Adjusting pressure to obtain a given change in volume per atom for Ba2FePbO6 (Fm-3m)

At which pressure does the change in volume per atom of Ba2FePbO6 (Fm-3m) come to -5.32 %, within 0.20 %? I settle this with r2SCAN calculations in the unnamed plane-wave code. I can run the calculations only at the following settings: 3, 6, 9 and 12 GPa.

The first run, at 6 GPa, gives -3.84 %. With the value above the target and only one run done, I probe at 3 GPa. The result is -2.03 %.

From a straight line through the last two results, I expect the target near 8.5 GPa. At 9 GPa, the nearest setting I can use, the result is -5.46 %. With this the target is met, and I close the search after three runs.